Target lattice parameter a for ZnO (wurtzite): search over pressure

For ZnO (wurtzite), the pressure giving a lattice parameter a of 3.1859 Å within 0.0030 Å is located by calculations with PBEsol in VASP. Runs can be performed at 0, 2, 4, 6 and 8 GPa, and at no other setting.

A first calculation at 0 GPa gives 3.2374 Å. It is known that pressure usually shortens the lattice parameters. As the value was too high, the search moved to 4 GPa, and the result was 3.2100 Å. A linear estimate based on the last two runs points to about 7.5 GPa, and the nearest available setting, 8 GPa, yields 3.1851 Å. The deviation from the target is within the tolerance. The search therefore ends.